We look for a crystal among 15 crystals of space group P-3m1 whose formation energy is -0.26 eV/atom, to within 0.06 eV/atom. Each candidate is calculated in turn, using PBE+D3(BJ) in GPAW 26.7.0.

Below, the candidates are listed with their known mean atomic mass.

| candidate | mean atomic mass (u) |
|---|---|
| Re2TeSe2S | 115.0 |
| ReTeSe | 130.9 |
| Pt3Sn2Se10 | 107.5 |
| LiTi3S6 | 34.3 |
| Ga4GeTe7 | 103.7 |
| Nb2TeSe3 | 91.7 |
| Hf2SnS6 | 74.2 |
| CdCu2SnO4 | 52.8 |
| W2Se3S | 106.1 |
| ReMoS4 | 68.4 |
| ReSnSe4 | 103.5 |
| ZnCd2Cl6 | 55.9 |
| Zr2TiSe2S4 | 57.4 |
| TaBrN | 91.6 |
| In4PbTe7 | 130.0 |

For crystals of space group P-3m1, earlier results link the mean atomic mass and the formation energy. Where the mean atomic mass is higher, the formation energy is mostly higher. This guides the selection.

The search begins with LiTi3S6, which gives a formation energy of -1.51 eV/atom.

The result falls short of the target. So we choose W2Se3S, whose mean atomic mass is higher at 106.1 u. Its result is -0.66 eV/atom.

Too low, so we move to a higher mean atomic mass. The candidate is In4PbTe7, at 130.0 u. The calculation yields -0.26 eV/atom.

This is the crystal that was looked for. No further candidates need to be checked.